# Search over thickness of a film with (11-20) faces for the target electron affinity of MgHgO2 (P3m1)

The aim here is to find the thickness of a film with (11-20) faces at which MgHgO2 (P3m1) has an electron affinity of 4.5 eV, to within 0.1 eV. The runs were done with PBE in SIESTA 5.4.2. The crystal structures were relaxed beforehand with PBEsol, a different method from the one used for the values here. Calculations are available only at the following settings: 5.1, 6.7, 8.4 and 10.1 Å.

A first calculation at 5.1 Å yields 3.6 eV.

The first run sat at one end of the available settings and its value came out too low. That leaves only the settings on one side, so the next run uses 8.4 Å, which gives 4.5 eV. That meets the target within the tolerance, which ends the search after two runs.